The goal is to find, among 13 crystals of space group P1, one with an effective electron mass of 1.031 mₑ to within 0.040 mₑ. We compute the effective electron mass candidate by candidate, using PBE in VASP. Here is the band gap for every candidate, taken from earlier calculations:

| candidate | band gap (eV) |
|---|---|
| CsSrI3 | 3.6 |
| CsSrBr3 | 4.2 |
| Zn4SiGeSn2N8 | 1.1 |
| Zn3Cd2HgS6 | 1.1 |
| CsSrCl3 | 5.0 |
| Al5InWO12 | 2.9 |
| AlIn5AsP5 | 0.7 |
| Ba3SrIn4O10 | 0.9 |
| ZrZn4SiGeSnN8 | 1.6 |
| Zn4SiGe2SnN8 | 1.5 |
| Mg3ZnGe2Sn2N8 | 1.4 |
| KNa7B4O10 | 3.7 |
| Al5GaIn2O12 | 2.8 |

So for crystals of space group P1, earlier results say the band gap and the effective electron mass mostly rise together. A larger band gap tends to mean a larger effective electron mass, and we pick on that basis.

1. The search opens with Mg3ZnGe2Sn2N8, with an effective electron mass of 0.167 mₑ.
2. Below the target. Next is Al5InWO12, whose band gap is larger at 2.9 eV, giving 2.922 mₑ.
3. If the change between the last two results were linear, the target would sit at a band gap of about 1.9 eV. Among those left, ZrZn4SiGeSnN8 is closest at 1.6 eV. It gives 0.252 mₑ.
4. This undershoots. The search turns to Al5GaIn2O12, whose band gap is larger at 2.8 eV. The result is 0.315 mₑ.

So this is where the search ends up after four runs. From the results so far and the rule we used to steer it, the crystal we want should have a band gap between 2.8 eV and 2.9 eV, with 1.031 mₑ as the goal. None of the candidates we haven't tried yet falls inside that range. The closest result was for Al5GaIn2O12, at 0.315 mₑ.